**Matching a target volume per atom within crystals of three elements**

We are looking for a crystal among 9 crystals of three elements with a volume per atom of 28.539 Å³, give or take 0.800 Å³. Each candidate is calculated in turn with vdW-DF-cx in SIESTA.

Here are the candidates with their known mean atomic mass:

| candidate | mean atomic mass (u) |
|---|---|
| TaWS4 (P-3m1) | 82 |
| In2SbAs (P-4m2) | 107 |
| NiIrMo6 (Pm-3) | 103 |
| In2SeS (P-6m2) | 85 |
| ZrWO4 (P4/mmm) | 57 |
| Hg2Pb3Se5 (C2/m) | 142 |
| Cs5NaSe3 (P-62m) | 103 |
| TlCuF4 (R-3m) | 57 |
| LiNbO3 (C2/m) | 30 |

To choose among the candidates, we lean on earlier results for crystals of three elements. In those, a higher mean atomic mass mostly came with a larger volume per atom.

Our first calculation is for Cs5NaSe3. The result is 41.775 Å³.

The result is above the target, so we move to a lower mean atomic mass and try ZrWO4, at 57 u. It gives 10.413 Å³.

Drawing a straight line through the last two points, the target should be near a mean atomic mass of 84 u. We take In2SeS (85 u), the nearest one left, and get 28.241 Å³.

This crystal meets the target of 28.539 Å³ within the tolerance, and the search ends.